Selecting from crystals that contain barium by effective electron mass

Of 9 crystals that contain barium, which reaches an effective electron mass of 0.255 mₑ (tolerance 0.020 mₑ)? Each candidate is calculated in turn with SCAN in VASP 6.6.1. All structures had been relaxed with PBEsol prior to the calculations.

Candidates and their band gap from prior calculations:

| candidate | structure | band gap (eV) |
|---|---|---|
| BaSn3Pb2O9 | P4/mmm | 1.93 |
| BaPbCl6 | R-3m | 0.68 |
| Ba2Nb2O7 | Cmc2_1 | 3.05 |
| Ba3HfTi2O9 | P-3m1 | 2.57 |
| Ba3Hf2TiO9 | P-3m1 | 3.08 |
| BaSrZrTiO6 | Pmmm | 2.75 |
| BaSrTiPbO6 | Cm | 1.97 |
| BaGe3SnO9 | P-6c2 | 3.52 |
| BaCa2Sn3O9 | P4/mmm | 2.04 |

Among crystals that contain barium, those with a larger band gap have mostly had a larger effective electron mass in earlier results. The choice follows this trend. First run on Ba3Hf2TiO9: 0.716 mₑ. The result is too high. The next candidate is BaSn3Pb2O9, with a smaller band gap of 1.93 eV. It gives 0.246 mₑ. This crystal is the one sought. Search complete.